I look among 10 crystals of space group R3m that contain oxygen for one with a volume per atom of 12.159 Å³ within 0.100 Å³, calculating each candidate in turn with PBE in the unnamed plane-wave code. I already have the mean atomic mass for every candidate, as listed here.

| candidate | mean atomic mass (u) |
|---|---|
| GaInFeO4 | 43.5 |
| InCuO2 | 52.6 |
| AlCuO2 | 30.6 |
| GaInCuO4 | 44.6 |
| ScInCdO4 | 48.0 |
| ZnInTlO4 | 64.1 |
| GaCuO2 | 41.3 |
| ZnCdO2 | 52.4 |
| MgAlInO4 | 32.9 |
| ScAlCdO4 | 35.5 |

Earlier results for crystals of space group R3m that contain oxygen show that those with a higher mean atomic mass mostly have a larger volume per atom. I used this to choose among the candidates.

1. For GaCuO2, the first candidate, I get 12.522 Å³.
2. Too high, so next comes ScAlCdO4 with a lower mean atomic mass of 35.5 u, giving 12.112 Å³.

So this crystal is the one I was looking for, found after two runs.